This search goes through 12 sheets that contain iodine to find a band gap of 0.90 eV within 0.10 eV. The calculations use PBEsol in VASP, one candidate at a time.

The mean nearest-neighbour distance of each candidate is known from earlier calculations. The values are listed below.

```
candidate,mean nearest-neighbour distance (Å)
MgCdI3Cl,2.79
LaTe2I2,2.95
Na2ReI3Br3,2.67
CuI2,2.72
ScSbI6,2.88
BiI3,3.07
Ni2AsI,2.40
La2CIBrN,2.28
Cd2Sn2P2IBr,2.72
SbI3,3.01
AsI3,2.84
RbI,3.60
```

Among sheets that contain iodine, a larger mean nearest-neighbour distance mostly goes with a larger band gap. This is known from earlier results. We use it to choose the next candidate.

The first candidate is BiI3, with a band gap of 2.57 eV. This result is too high, so the next candidate should have a smaller mean nearest-neighbour distance. It is Na2ReI3Br3, with a mean nearest-neighbour distance of 2.67 Å, and gives 0.88 eV. The result agrees with the target of 0.90 eV within the tolerance. This crystal is the one looked for.